Which biaxial strain in the (111) plane gives PbS (rock salt) the wanted density

At which biaxial strain in the (111) plane does PbS (rock salt) have a density of 7.280 g/cm³, within 0.020 g/cm³? The calculations below, done with PW91 in GPAW 26.7.0, answer this. We can only run the calculations at -1.5, 0, +1.5 and +3 %.

Starting at 0 % gives 7.380 g/cm³. The value so far is too high. Since stretching a crystal usually lowers its density, the next run was +3 %, which gave 7.174 g/cm³.

The linear estimate from the last two runs is about +1.5 %. The closest setting available is +1.5 %, giving 7.274 g/cm³. That is within the tolerance of the target, so the search ends here.